For Al2NiCu (P2/m), the biaxial strain in the (001) plane is adjusted until the Fermi velocity comes to 6.738 ×10⁵ m/s, within 0.008 ×10⁵ m/s. The Fermi velocity is calculated with WC in FLEUR MaX-R8.1. Before these calculations, all structures had been relaxed with PBEsol. Runs are available only at -1, -0.5, 0, +0.5 and +1 %.

The first run, at +1 %, gives 6.602 ×10⁵ m/s. The starting setting was the most extreme one available. Its value fell short of the target. Settings on the far side do not exist, so the search moved the other way. With 0 %, the value is 6.714 ×10⁵ m/s.

The last change helped, but not enough. The next setting is −0.5 %. There the value is 6.755 ×10⁵ m/s. The search ends without a match. The target of 6.738 ×10⁵ m/s falls between the results for −0.5 % and 0 %. These are adjacent settings. Neither is within the tolerance. −0.5 % comes closest, at 6.755 ×10⁵ m/s. Interpolating linearly gives about −0.29 %.

The table below lists all runs described above, in the order in which they were made.

| strain (%) | mean Fermi velocity (×10⁵ m/s) |
|---|---|
| 1 | 6.602 |
| 0 | 6.714 |
| −0.5 | 6.755 |